We look for the biaxial strain in the (10-10) plane that brings the density of SiPbC2 (P3m1) to 7.522 g/cm³, within 0.009 g/cm³, calculating each setting with PW91 in SIESTA 5.4.2. Only the settings -1.5, -1, -0.5 and 0 % are available, so the search is limited to these values.

Run one is at 0 %. It gives 7.346 g/cm³.

The value so far is too low. Since stretching a crystal usually lowers its density, we move to -1 %, which gives 7.463 g/cm³.

A linear estimate based on the last two runs gives -1.50 %. Next is -1.5 %, the closest available setting, with a result of 7.522 g/cm³.

This meets the target of 7.522 g/cm³ within the tolerance. The search is complete.